### Screening crystals of space group Pmc2_1 that contain nitrogen by density

I searched 9 crystals of space group Pmc2_1 that contain nitrogen for a density of 4.22 g/cm³, allowing 0.06 g/cm³ either way, calculating one candidate at a time with PBEsol in VASP. Here are the candidates with their mean atomic mass, which I had before the search.

```
candidate	mean atomic mass (u)
AlBAsN	31.68
AlGaAsN	46.41
AlCoNO	28.98
In2PN	68.66
AlGaPN	35.42
AlBSbN	43.39
B2PN	16.65
AlGaSbN	58.12
YGaN2	46.66
```

In my earlier results for crystals of space group Pmc2_1 that contain nitrogen, those with a higher mean atomic mass mostly also have a higher density. I used this to guide the choice, but only within crystals of space group Pmc2_1 that contain nitrogen.

I started with AlGaAsN, whose density came out as 4.81 g/cm³.

To bring the value down, I turned to a crystal with a lower mean atomic mass. That was AlGaPN, at 35.42 u, which gave 3.91 g/cm³.

The last two results place the target at a mean atomic mass of about 39.21 u on a straight line. Nearest among the remaining crystals is AlBSbN (43.39 u), which gave 4.21 g/cm³.

That matches the target of 4.22 g/cm³ within the tolerance, which makes this crystal the one sought. The search took three runs.